The share of Pb replaced by Mg at which the density of PbS (rock salt) reaches 7.56 g/cm³, within 0.20 g/cm³, is sought here by calculations with r2SCAN in VASP. The settings considered here are restricted to 0, 25, 50, 75 and 100 %.

An initial run is made at 75 % and results in 4.16 g/cm³. This value is too low, and a single run does not show in which direction to proceed, so a second run is made at 25 %. It gives 6.46 g/cm³. A linear estimate from the last two runs places the target near 1 %. The closest setting available is 0 %, and it yields 7.45 g/cm³. The result is therefore sufficiently close to the target of 7.56 g/cm³, and no further runs were needed.

For reference, the runs discussed above are collected in the table below in the sequence in which they were carried out.

```
share replaced (%)  density (g/cm³)
75                             4.16
25                             6.46
0                              7.45
```